How to screen films that contain titanium for a target electron affinity

In this example, the question is which of 11 films that contain titanium has an electron affinity of 5.6 eV, within 0.2 eV. We calculate the electron affinity for one candidate at a time, using r2SCAN+rVV10 in the unnamed plane-wave code. Here is the band gap of every candidate, taken from earlier calculations:

```
candidate           crystal structure    film  band gap (eV)
KLaTi2O6(100)                   I-42m  10.9 Å          2.803
KLaTiO4(100)                   P4/nmm   9.5 Å          2.976
Ti3Pb2O8(110)                    C2/m  16.0 Å          2.289
ZrTiO4(100)                      Pmma   9.7 Å          2.627
TiGeO4(100)                      Cmmm  12.8 Å          1.990
Cs2TiBr3Cl3(11-20)                R3m  14.8 Å          1.947
HfTiO4(100)                      C2/m  15.4 Å          2.622
TiO2(001)                    I4_1/amd  16.7 Å          1.761
ZrTi3O8(100)                     Cmmm   9.9 Å          1.917
MgTiO3(0001)                      R-3   9.2 Å          4.110
TiNiGe(110)              half-Heusler   7.9 Å          0.174
```

What do earlier results for films that contain titanium tell us? Mostly, a larger band gap goes together with a smaller electron affinity, and we will let this guide the choice. The first candidate is KLaTi2O6(100), and its electron affinity comes out as 3.7 eV. This is too low, so a crystal with a smaller band gap is taken next: ZrTi3O8(100), with 1.917 eV. It gives 5.7 eV. That value is close enough to the target of 5.6 eV, and this crystal is the one the search was after. It took two runs.